This entry documents a search for the strain along [110] under uniaxial stress at which ZrHfO4 (P-4m2) attains a minimum direct gap of 4.27 eV (tolerance 0.01 eV), using PBE in VASP. The search is restricted to the computed settings, namely 0, +1, +2 and +3 %.

At 0 %, the initial calculation yields 4.34 eV. The search began at the end of the range of settings. That result exceeded the target, which leaves settings in only one direction. Accordingly, +1 % followed, with a result of 4.27 eV. This meets the target: at +1 %, the value is 4.27 eV.